On the pressure required for a chosen band gap in Sr2HfSnO6 (C2/m)

The aim is to find the pressure that brings the band gap of Sr2HfSnO6 (C2/m) to 4.5 eV with a tolerance of 0.1 eV. Calculations are carried out at the PBE level in FLEUR MaX-R8.1. All structures had been optimised with PBEsol before the present calculations. No settings other than 0, 4, 8 and 12 GPa were included in the calculations.

At 0 GPa, the first run returns 4.2 eV. With the extreme setting yielding an insufficient value in the first run, the remaining candidates all lie on a single side. The subsequent calculation at 8 GPa returns 4.7 eV. A linear estimate based on the last two runs places the target near 4.8 GPa. The closest setting available is 4 GPa, which yields 4.5 eV. This value meets the target within the tolerance, and no further calculations are required.